This search looked among 10 crystals that contain silicon for one with a band gap of 2.097 eV, within 0.080 eV, calculating one candidate after another with GFN1-xTB in tblite.

The candidates, with their mean nearest-neighbour distance from earlier calculations, were as follows.

```
candidate         mean nearest-neighbour distance (Å)
HfSi4GeN8 (I-4)                                 1.780
Si3Ge2SnC2 (R3m)                                2.118
Si5Ge6Sn (Pm)                                   2.463
Si2Ge5C3 (R3m)                                  2.099
SiGe8SnC2 (Cm)                                  2.224
Si8GeSnC10 (R3m)                                1.937
Si5Ge3 (Cmm2)                                   2.437
ZrSi5N8 (I-4)                                   1.779
HfSi4PbN8 (R3m)                                 1.910
SiGe3C4 (Pm-3m)                                 2.168
```

Previous results for crystals that contain silicon indicated that the band gap mostly fell as the mean nearest-neighbour distance rose, those with a larger mean nearest-neighbour distance having a smaller band gap. The search followed this. The calculation for Si5Ge6Sn, taken first, gave 0.296 eV. The value was below the target. A smaller mean nearest-neighbour distance was needed, and Si8GeSnC10, at 1.937 Å, gave 2.042 eV. This crystal met the target within the tolerance, so the search ended here.